This memo sets out a search for the pressure giving LaYO3 (P3m1) a mean nearest-neighbour distance of 2.3237 Å within 0.0010 Å, using PBE calculations in CP2K. The settings that can be calculated are 0, 1.5, 3 and 6 GPa. Values in between cannot be run.

The first run, at 0 GPa, gives 2.3372 Å.

The result stands too high, and pressure usually brings the atoms closer together. On that basis 3 GPa is chosen next and gives 2.3240 Å. That lies within tolerance, and no further runs are needed.